## A survey of crystals with the zinc-blende structure for a prescribed maximum zone-centre phonon frequency without LO shift

The aim here is to identify, among 17 crystals with the zinc-blende structure, a crystal whose maximum zone-centre phonon frequency without LO shift equals 176.78 cm⁻¹ within 20.00 cm⁻¹. Candidates are calculated one after another with PBEsol in VASP 6.6.1.

The table below lists the bulk modulus of each candidate, taken from earlier calculations.

```
candidate  bulk modulus (GPa)
ZnO                     145.0
CuSe                     80.4
ZnS                      78.4
CuO                     158.6
GaP                      84.8
CdSe                     52.3
SnC                     134.3
CuCl                     62.5
NiO                     161.2
AlSb                     53.9
BSb                     106.3
NbC                     219.2
TiC                     173.4
BaO                      54.4
GeSn                     52.5
InP                      66.7
CsCl                      9.6
```

For crystals with the zinc-blende structure, earlier results suggest that a higher bulk modulus usually accompanies a higher maximum zone-centre phonon frequency without LO shift, and the candidates are chosen with this in mind. The first calculation, for BaO, gives a maximum zone-centre phonon frequency without LO shift of 269.90 cm⁻¹. This result is too high, so a crystal with a lower bulk modulus is taken next: CsCl, with a bulk modulus of 9.6 GPa. It gives 112.51 cm⁻¹. A straight line through the last two results places the target at a bulk modulus of about 27.9 GPa. Of the remaining candidates, CdSe comes closest, with 52.3 GPa, and gives 167.87 cm⁻¹. With this value, the crystal meets the target of 176.78 cm⁻¹ and the search is complete after three runs.